Target mean nearest-neighbour distance within a set of crystals of two elements

The aim is to find which of 14 crystals of two elements has a mean nearest-neighbour distance of 2.425 Å, to within 0.040 Å. The mean nearest-neighbour distance is calculated for one candidate at a time with RPBE in SIESTA 5.4.2.

The table below lists the known mean atomic mass of each candidate.

```
candidate    structure  mean atomic mass (u)
CdS        zinc blende                    72
WO3          ReO3 type                    58
TaMn2         P6_3/mmc                    97
ZrP           P6_3/mmc                    61
Nb2O5           I4/mmm                    38
BaC8              Fddd                    26
Si2Pb             P3m1                    88
NbRu3       Cu3Au type                    99
CaN2            I4/mmm                    23
Si2Sn             P3m1                    58
TiO2            rutile                    27
Si2Ge             P3m1                    43
NbIr3       Cu3Au type                   167
TiAl3           I4/mmm                    32
```

In earlier work on crystals of two elements, those with a higher mean atomic mass were mostly found to have a larger mean nearest-neighbour distance. Candidates are picked with this in mind.

1. The first candidate is CaN2, whose mean nearest-neighbour distance comes out at 1.650 Å.
2. Since the result is below the target, NbRu3 is chosen next for its higher mean atomic mass of 99 u. Its result is 2.769 Å.
3. Drawing a straight line through the two latest results gives a mean atomic mass of about 76 u. CdS, with 72 u, is the nearest of those remaining and gives 2.611 Å.
4. Linear estimate from the last two results: mean atomic mass about 40 u. Closest remaining candidate: Nb2O5, at 38 u. Result: 1.929 Å.
5. A straight line through the two most recent results gives an estimated mean atomic mass of 63 u for the target. ZrP, whose mean atomic mass of 61 u is the nearest available, gives 2.634 Å.
6. With the value above the target, a candidate with a lower mean atomic mass is needed, and Si2Ge (43 u) gives 2.422 Å.

With this the search is complete after six runs: this is the crystal required.